## Screening sheets that contain tellurium by electron affinity

Among 9 sheets that contain tellurium, we look for one with an electron affinity of 4.286 eV ± 0.020 eV. Candidates are calculated one by one with PBEsol+D3 in SIESTA. Structure relaxation had been done beforehand with PBE+D3(BJ).

The table lists the band gap of each candidate, taken from earlier calculations.

```
candidate,form,band gap (eV)
BiSbTe3,2 layers,0.48
As2Te3,4 layers,0.44
GaTe,single layer,1.60
BiSb3Te4Se2,2 layers,0.42
Bi2Sb2Te3Se3,single layer,0.74
BiSbTeSe2,3 layers,0.44
BiSb3Te6,single layer,0.83
BiSb5Te6Se3,single layer,0.73
In2Te5,2 layers,0.85
```

Earlier results for sheets that contain tellurium show that those with a larger band gap mostly have a smaller electron affinity. This guides the choice.

For BiSb3Te4Se2, the first candidate, the calculated electron affinity is 4.458 eV.

The last result is above the target, so BiSb5Te6Se3 follows, whose band gap of 0.73 eV is larger. It yields 4.275 eV.

That matches the target of 4.286 eV, and the search among the crystals stops here.